# Looking through films that contain gallium for a target band gap

Here is how I searched the 10 films that contain gallium for one with a band gap of 1.484 eV, to within 0.080 eV. Each band gap was calculated separately with r2SCAN in GPAW. Earlier calculations give the mean nearest-neighbour distance for every candidate, and I have collected these in the following table.

| candidate | crystal structure | film | mean nearest-neighbour distance (Å) |
|---|---|---|---|
| GaInAs2(11-20) | R3m | 8.3 Å | 2.4901 |
| Al2GaAs3(100) | Imm2 | 12.1 Å | 2.4407 |
| Ga2SeS(100) | Pmn2_1 | 9.3 Å | 2.3219 |
| AlGa2As3(11-20) | P3m1 | 4.0 Å | 2.3923 |
| GaAs(10-10) | wurtzite | 6.9 Å | 2.4081 |
| Ga2Te5(100) | I4/m | 3.9 Å | 2.6714 |
| Ga3As2P(010) | Imm2 | 5.9 Å | 2.4022 |
| MgScGa(110) | half-Heusler | 6.8 Å | 2.7497 |
| Ga2InAs3(010) | Imm2 | 6.2 Å | 2.4817 |
| GaP(0001) | R-3m | 6.4 Å | 2.2606 |

Among films that contain gallium, a larger mean nearest-neighbour distance has mostly gone with a smaller band gap in earlier results, which helped decide which candidate to try.

The search began with Al2GaAs3(100), at 1.367 eV.

That is too low, so next I took a crystal with a smaller mean nearest-neighbour distance: GaAs(10-10), whose mean nearest-neighbour distance is 2.4081 Å. It gave 1.478 eV.

This is therefore the crystal the search was meant to find, reached after two runs.